The aim is a phonon-limited electron mobility at 300 K of 229.1 cm²/(V s) for MgZnO2 (P-6m2), within 1.0 cm²/(V s). The strain along [1-100] under uniaxial stress required is searched for with PBEsol in Quantum ESPRESSO. Mobilities combine HSE06 bands (VASP) with GGA electron–phonon couplings (Quantum ESPRESSO). Calculations are available for -2, -1, 0, +1 and +2 % only.

At 0 %, the first run yields 218.5 cm²/(V s).

This is too low, and the direction of the required change is not known from one run, so a second run is made at +1 %. It gives 229.3 cm²/(V s).

The target is thus met within the tolerance after two runs.